# Locating the pressure at which InGeBiTe4 (I-4m2) attains a given volume per atom

At which pressure does the volume per atom of InGeBiTe4 (I-4m2) come to 31.1 Å³, within 0.2 Å³? This was determined from PBEsol calculations performed in CP2K 2026.2. Runs are available at 0, 2, 4, 6 and 8 GPa and at no other settings.

The search started at 8 GPa, where the value obtained was 28.2 Å³.
The value obtained so far was too low. Since pressure lowers the volume per atom, the next run used 4 GPa, which gave 30.0 Å³.
The last two results, joined by a straight line, point to about 1.6 GPa. A calculation at the nearest available setting, 2 GPa, gave 31.1 Å³.
With this value inside the tolerance, the search was concluded.

The runs set out above are listed again below, in the order in which they were completed.

```
pressure (GPa),volume per atom (Å³)
8,28.2
4,30.0
2,31.1
```